# Finding the biaxial strain in the (0001) plane that gives GaInN2 (R-3m) a target mean nearest-neighbour distance

At which biaxial strain in the (0001) plane does the mean nearest-neighbour distance of GaInN2 (R-3m) reach 2.205 Å, within 0.002 Å? Calculations with PET-OMat-S in UPET answer this. Calculations are available only at the following settings: -3, -2, -1 and 0 %.

A first calculation at 0 % yields 2.218 Å. The value so far is too high. Since stretching a crystal usually moves its atoms apart, the next run moves to −2 %, which gives 2.193 Å.

Drawing a straight line through the last two results puts the target near −1.0 %. At the nearest setting, −1 %, the result is 2.206 Å. Here the result meets the tolerance, and the search ends.